Goal: a density of states near the Fermi level of 0.33 states/eV per atom, within 0.04 states/eV per atom, among 10 crystals that contain cobalt. Candidates are calculated singly with TPSS in VASP. The geometries are those obtained by relaxing each crystal with PBE.

The mean atomic mass of each candidate is already known and is listed below.

| candidate | structure | mean atomic mass (u) |
|---|---|---|
| CoNi2RuSi4 | Pm | 49 |
| CoNi2IrSi4 | Pm | 60 |
| Co3Ir | Cmmm | 92 |
| NdCoO3 | cubic perovskite | 50 |
| Co5Si3Ge2 | P4/mmm | 52 |
| Fe2Co2NiPd | P4/mmm | 66 |
| MnCoNi4Pt2 | Pmm2 | 92 |
| CoNi2Si6 | P-3m1 | 38 |
| CoPd2Pt | Cm | 117 |
| Al3Co2Ni | P-3m1 | 43 |

Earlier results for crystals that contain cobalt show that those with a higher mean atomic mass mostly have a higher density of states near the Fermi level. This guides the choice of the next candidate. We start with CoNi2Si6 and obtain 0.19 states/eV per atom. Below the target: the next choice is Al3Co2Ni, with a higher mean atomic mass of 43 u, giving 0.34 states/eV per atom. That meets the tolerance. The search ends here after two runs.